Which of 10 crystals that contain nitrogen has a band gap of 5.3 eV, within 0.2 eV? Candidates are calculated one at a time, using PBE+D4 in the unnamed plane-wave code. Below, each candidate appears with its known mean atomic mass.

| candidate | structure | mean atomic mass (u) |
|---|---|---|
| AlN | zinc blende | 20.49 |
| Ca2ZnN2 | I4/mmm | 34.71 |
| VN | rock salt | 32.47 |
| Lu2BiN2 | I4/mmm | 117.39 |
| Ge3N4 | P6_3/m | 39.13 |
| BN | wurtzite | 12.41 |
| BN | zinc blende | 12.41 |
| Ge3N4 | Fd-3m | 39.13 |
| BN | P6_3/mmc | 12.41 |
| BN | rock salt | 12.41 |

Earlier results cover crystals that contain nitrogen. In these, the band gap is mostly smaller where the mean atomic mass is higher. The search uses this as a guide.

The opening candidate, Ge3N4 (Fd-3m), yields 2.2 eV. The result is too low. Next is BN (wurtzite), with a lower mean atomic mass (12.41 u). It gives 5.2 eV. BN (wurtzite) gives 5.2 eV. This meets the target, after two runs.